## A target effective electron mass among crystals that contain silicon

Which of 10 crystals that contain silicon has an effective electron mass of 0.280 mₑ, within 0.010 mₑ? We answer this one candidate at a time. Each calculation uses PBEsol in GPAW with local orbitals. The structures used here come from a relaxation with r2SCAN. Each candidate's band gap was calculated before. The values are listed here.

| candidate | band gap (eV) |
|---|---|
| SiGeSn2Se4S4 (C2) | 1.7 |
| Be2SiGeAs4 (I-4) | 0.6 |
| Be2SiGeAs3P (P1) | 0.6 |
| Be2SiSnSbAs3 (P1) | 0.3 |
| CaAgAuSiS4 (C2) | 0.7 |
| Be2SiGeAsP3 (P1) | 0.7 |
| Si3SnSe7S (P1) | 1.8 |
| SiGe3O8 (C2/m) | 2.1 |
| Be2SiGeP4 (I-4) | 0.8 |
| Si2GeSnO8 (C2) | 3.4 |

Earlier results for crystals that contain silicon show a pattern. Those with a larger band gap mostly have a larger effective electron mass. This guides the choice. The search begins with Be2SiGeP4. It gives 0.331 mₑ. The value is too high. We choose Be2SiGeAs4, whose band gap is smaller, at 0.6 eV. It returns 0.300 mₑ. This is too high. So a crystal with a smaller band gap comes next. That is Be2SiSnSbAs3, with a band gap of 0.3 eV. It gives 0.274 mₑ. This crystal is the one we were looking for. The search ends.